**Which biaxial strain in the (0001) plane gives MoSeS (P-3m1) the minimum direct gap we want?**

The task is to find the biaxial strain in the (0001) plane at which MoSeS (P-3m1) has a minimum direct gap of 1.07 eV, within 0.02 eV. I use HSE06@PBE in GPAW for the calculations. For the structures themselves I relied on a prior relaxation with r2SCAN+D3(BJ). Keep in mind that the calculations cover just -1.6, -0.8, 0, +0.8 and +1.6 %. Values in between were not computed.

I begin with 0 %, which yields 1.18 eV.
This is too high, and one run does not tell me which way to go. So I make a second run at −1.6 %, which gives 1.41 eV.
Drawing a straight line through the last two results, I expect the target near +0.77 %. I run the closest available setting, +0.8 %, and get 1.07 eV.
The result lies within the tolerance, so I am done after three runs.